# On the band gap of crystals that contain gallium and the choice of a crystal with a set value

Among 14 crystals that contain gallium, a crystal with a band gap of 4.752 eV, within 0.200 eV, was sought by calculating the band gap of one candidate after another with r2SCAN in the unnamed plane-wave code.

The table below lists the candidates together with their formation energy, taken from earlier calculations.

| candidate | structure | formation energy (eV/atom) |
|---|---|---|
| ScAlGa2O6 | P1 | -2.766 |
| ScGaSi2O7 | C2 | -2.987 |
| CaGaAsO | P6_3mc | -1.804 |
| Ga4In3As7 | R3m | -0.396 |
| K2GaInS4 | I-4 | -1.178 |
| YGaIn2N4 | Cm | -0.558 |
| LaGa | Cmcm | -0.694 |
| GaIn7Sb7N | Cm | -0.110 |
| YSc8AlGa2N12 | C2/m | -1.703 |
| GaB6As | C2 | 0.004 |
| Ga3In5Pt4 | P-43m | -0.572 |
| GaN | rock salt | -0.179 |
| Sc3Al3Ga2In3BN12 | P3 | -0.947 |
| GaBiO3 | I4/mcm | -1.571 |

For crystals that contain gallium, earlier calculations indicate that the band gap is mostly smaller where the formation energy is higher. The search made use of this. The initial candidate, GaB6As, has a calculated band gap of 0.000 eV. The result lies below the target, and the search moves to a lower formation energy. For ScGaSi2O7 (-2.987 eV/atom) the calculation yields 4.877 eV. Its result meets the target of 4.752 eV within the tolerance, which identifies it as the crystal sought.